The aim here is to find the thickness of a film with (001) faces that gives InCl (Cmcm) an ionisation energy of 5.241 eV, within 0.020 eV. I ran the calculations with PBEsol in GPAW. The geometries were relaxed with r2SCAN in a separate step before I ran these calculations. The settings are limited to 6.8, 11.3, 15.8 and 20.3 Å, so any run has to use one of them.

The first run, at 11.3 Å, gave 5.112 eV. The result lies below the target, but one run says nothing about the direction, so I added a run at 15.8 Å. That gave 4.978 eV. The last step went the wrong way, so I tried 6.8 Å, on the other side. It gave 5.233 eV. Since this lies within the tolerance, no further runs were needed. The search took three runs in total.